## Setting the mean nearest-neighbour distance of TaW2MoN4 (P-3m1) with the biaxial strain in the (0001) plane: a worked example

We want the mean nearest-neighbour distance of TaW2MoN4 (P-3m1) to equal 2.1758 Å, within 0.0010 Å. The setting we vary is the biaxial strain in the (0001) plane. Each run is a MACE-MPA-0 calculation in MACE. Keep in mind that only a few settings are available. They are -2.4, -1.6, -0.8 and 0 %.

Let us start with 0 %. The result is 2.1879 Å. The current value is too high. Here the physics helps, since stretching a crystal usually moves its atoms apart. The next setting is therefore -1.6 %. It gives 2.1778 Å.

The result got closer to the target. It still has not reached it. We go on to -2.4 % and get 2.1729 Å. The settings -2.4 % and -1.6 % are neighbours. The target of 2.1758 Å lies between their results. Neither result is within the tolerance, though. The closer one is -1.6 %, with 2.1778 Å. A straight line between the two results reaches the target at about -1.93 %.